Task: set the share of Si replaced by Nb so that the density of SiC (wurtzite) is 6.207 g/cm³, within 0.200 g/cm³. Method: MACE-MPA-0. Program: MACE. The available settings are 0, 33.3, 50, 83.3 and 100 %. No other setting can be run.

Run 1 is at 50 %. It gives 4.956 g/cm³.

The value so far is too low. A second run follows at 83.3 %, to see which way to go. Result: 6.111 g/cm³. This is close enough. The search stops.